## Searching crystals of the CsCl type for one with a wanted maximum zone-centre phonon frequency without LO shift

Finding which of the 13 crystals of the CsCl type has a maximum zone-centre phonon frequency without LO shift of 239 cm⁻¹, within 9 cm⁻¹, meant calculating the candidates one after the other, which I did with r2SCAN in VASP. For each candidate, the volume per atom is known from earlier calculations. Here they are:

```
candidate  volume per atom (Å³)
LaMg                       31.5
BeNi                        8.7
ScCu                       17.0
ThSn                       29.2
MgPd                       15.7
CdAu                       19.0
AlRu                       13.3
ThBi                       30.6
AlCu                       12.9
CaY                        36.3
TaMo                       16.7
AgW                        16.3
VCr                        12.1
```

Earlier results for crystals of the CsCl type show that those with a larger volume per atom mostly have a lower maximum zone-centre phonon frequency without LO shift, and I used this to guide the choice.

To begin with I took AgW, which gave 160 cm⁻¹.

This was too low, which called for a smaller volume per atom. I chose BeNi at 8.7 Å³, and the result was 506 cm⁻¹.

A linear estimate from the last two results gives a volume per atom of roughly 14.6 Å³, so I took MgPd, the nearest of those left at 15.7 Å³, and got 243 cm⁻¹.

This is therefore the crystal the search was meant to find, reached after three runs.